### Target lattice parameter c for MgCdHF3 (Cmcm): a scan over pressure

We seek the pressure for which the lattice parameter c of MgCdHF3 (Cmcm) equals 6.462 Å within 0.010 Å. The calculations are done with PBEsol using VASP. Only the settings 0, 3, 6, 9 and 12 GPa were available for the runs.

The starting point is 0 GPa. It gives 6.668 Å.

The result so far is too high. It is known that pressure usually shortens the lattice parameters. The next run therefore uses 3 GPa. It gives 6.587 Å.

Fitting a straight line to the last two runs points to about 7.6 GPa. We take 9 GPa as the nearest option. The result is 6.461 Å.

The tolerance is met, and the search stops after three runs.